Using PBEsol in VASP, we determine at which share of Sb replaced by Bi the lattice parameter c of Y4Sb2S3 (P-6m2) comes to 3.983 Å, within 0.003 Å. For this question, results exist at 0, 25, 50, 75 and 100 % only.

At 100 %, the starting point, the result is 4.017 Å.

The search began at one boundary of the settings, where the value proved too high. Moving to the only side left, it tries 75 % and finds 4.002 Å.

A straight line through the last two runs reaches the target at about 43 %. The nearest available setting is 50 %, which gives 3.983 Å.

The value is within the tolerance, which completes the search after three runs.